## Tuning the volume per atom of MgO (rock salt) by share of O replaced by S

This workflow looks for the share of O replaced by S that brings the volume per atom of MgO (rock salt) to 12.03 Å³, allowing a deviation of 0.40 Å³, and answers the question with PET-OMat-S calculations in UPET 0.3.1. Runs are possible only at the following settings: 0, 25, 50 and 100 %.

The initial run is made at 0 % and returns 9.64 Å³.

With the starting setting at the edge of what is available and its result below the target, the search can only proceed in one direction. It moves to 25 %, where the calculation returns 12.00 Å³. The value is close enough to the target, and the workflow ends the search at this point.